The question is which of the 8 crystals of space group I-4m2 reaches an effective electron mass of 0.52 mₑ within 0.01 mₑ. Each candidate gets its own calculation with PBE in SIESTA. All calculations start from structures relaxed with PBEsol.

The band gap of each candidate is known from earlier calculations. The table lists it.

| candidate | band gap (eV) |
|---|---|
| YSc2GaN4 | 0.59 |
| LaMg2TaN4 | 0.37 |
| YSc2AlN4 | 0.37 |
| SiGeO4 | 3.29 |
| YSc2InN4 | 0.71 |
| Y2MoGeS8 | 0.60 |
| Al3Ga2As4P | 1.32 |
| ZrHfGe2O8 | 4.24 |

Among crystals of space group I-4m2, those with a larger band gap mostly have a larger effective electron mass. Earlier results show this. The search uses it.

The search starts with LaMg2TaN4. The result is 0.23 mₑ.

Since this falls short of the target, the search moves to a larger band gap. ZrHfGe2O8 has 4.24 eV and gives 0.51 mₑ.

This is the crystal that was sought. The search ends.